Here we look for a crystal with an ionisation energy of 5.73 eV, within 0.05 eV, among 13 films that contain antimony. One candidate at a time is calculated with LDA using Quantum ESPRESSO 7.5.

Earlier calculations give the band gap of each candidate, listed in the table below.

| candidate | crystal structure | film | band gap (eV) |
|---|---|---|---|
| GaSb(110) | zinc blende | 4.3 Å | 0.9 |
| In5SbAs2P2(100) | I-4m2 | 4.3 Å | 1.0 |
| AlInSbAs(11-20) | P3m1 | 6.4 Å | 0.4 |
| CdSb(010) | Pbca | 8.2 Å | 0.5 |
| Al4SbAs3(10-10) | – | 14 Å, Sb at the surface | 0.6 |
| In2SbP(11-20) | P3m1 | 8.7 Å | 1.1 |
| InSb(110) | – | 9 Å, Sb at the surface | 0.7 |
| B3SbAsP(11-20) | P3m1 | 6.8 Å | 0.3 |
| Ga3SbAs2(10-10) | – | 10 Å, Sb at the surface | 0.2 |
| Si15Sb2N18(0001) | – | 7 Å, Sb at the surface | 1.5 |
| Al5SbAs3P(11-20) | R3m | 4.0 Å | 1.8 |
| Ga2SbP(11-20) | – | 8 Å, Sb at the surface | 0.8 |
| Li3Zn2SbO6(010) | C2/m | 4.5 Å | 2.3 |

Earlier results for films that contain antimony show that those with a larger band gap mostly have a higher ionisation energy. We can use this to guide the choice. To start, we calculate Li3Zn2SbO6(010) and obtain 5.83 eV. That is too high, so next is a crystal with a smaller band gap: Al5SbAs3P(11-20), at 1.8 eV. It gives 5.76 eV. That value is close enough to the target of 5.73 eV, and this crystal is the one the search was after. It took two runs.